We want to find the biaxial strain in the (001) plane at which Si (diamond) has a volume per atom of 20.227 Å³, allowing 0.050 Å³ either way. Each run is a calculation with SCC-DFTB in DFTB+ 25.1. Runs are available at -2, -1, 0, +1 and +2 % and at no other settings.

The first run, at 0 %, gives 20.340 Å³. A value that is too high can be corrected with some basic physics: stretching a crystal usually gives it more volume. So we move to −2 %. This gives 19.868 Å³.

Now the target is bracketed by −2 % and 0 %. A run at −1 %, between the two, gives 20.105 Å³. No setting reaches the target within the tolerance. The target of 20.227 Å³ lies between the results for the neighbouring settings −1 % and 0 %, but neither result is close enough. The closest is 0 %, with 20.340 Å³. A straight line between the two results reaches the target at about −0.5 %.